Calculations with r2SCAN in VASP 6.6.1 are performed on one candidate at a time to find which of 11 films with (111) faces has a work function of 5.13 eV, within 0.07 eV. Earlier calculations provide the mean nearest-neighbour distance for each candidate, as summarized below.

| candidate | crystal structure | film | mean nearest-neighbour distance (Å) |
|---|---|---|---|
| Th3Na(111) | Cu3Au type | 14.3 Å | 3.4420 |
| Th3Y(111) | Cu3Au type | 8.6 Å | 3.4942 |
| Cu3Pt(111) | Cu3Au type | 10.6 Å | 2.5829 |
| IrSi2(111) | fluorite | 6.6 Å | 2.4052 |
| Cu3Ag(111) | Cu3Au type | 8.6 Å | 2.5690 |
| Al3Cu(111) | Cu3Au type | 4.5 Å | 2.7115 |
| Ba(111) | fcc | 10.7 Å | 4.4717 |
| CuAu3(111) | Cu3Au type | 6.9 Å | 2.7708 |
| TaRu3(111) | Cu3Au type | 6.7 Å | 2.6648 |
| Ni2Si(111) | antifluorite | 9.1 Å | 2.2496 |
| Ni(111) | fcc | 10.2 Å | 2.4461 |

The choice of candidates was guided by earlier results for films with (111) faces, according to which those with a larger mean nearest-neighbour distance mostly show a smaller work function.

1. The first candidate is TaRu3(111), for which a work function of 4.76 eV is obtained.
2. To raise the result, a crystal with a smaller mean nearest-neighbour distance is selected: IrSi2(111) (2.4052 Å). Its calculation yields 5.13 eV.

The target of 5.13 eV is reached within the tolerance, and the search was completed after two runs with this crystal.